## Which of the crystals that contain barium has the wanted volume per atom

Question: which of 10 crystals that contain barium has a volume per atom of 34.92 Å³, within 0.90 Å³? We calculate the volume per atom with WC in GPAW, one candidate at a time.

Each candidate with its mean atomic mass, which we already have:

| candidate | structure | mean atomic mass (u) |
|---|---|---|
| BaSrTe2O6 | Pm | 57.6 |
| BaSe | rock salt | 108.2 |
| BaBrF | P4/nmm | 78.7 |
| BaO2 | I4/mmm | 56.4 |
| Ba2TiPbO6 | Fm-3m | 62.6 |
| BaSnTe2 | R-3m | 127.8 |
| BaLiF3 | cubic perovskite | 40.3 |
| BaO | NiAs type | 76.7 |
| BaZrGa2O6 | P4/mmm | 46.4 |
| BaSi2 | P4_132 | 64.5 |

For crystals that contain barium, earlier results point one way: a higher mean atomic mass mostly comes with a larger volume per atom. The choice of candidate follows this. First candidate: BaBrF. Its volume per atom comes out at 24.67 Å³. Too low, so we go to a higher mean atomic mass: BaSe (108.2 u), which gives 35.41 Å³. This crystal meets the condition, and the search ends here.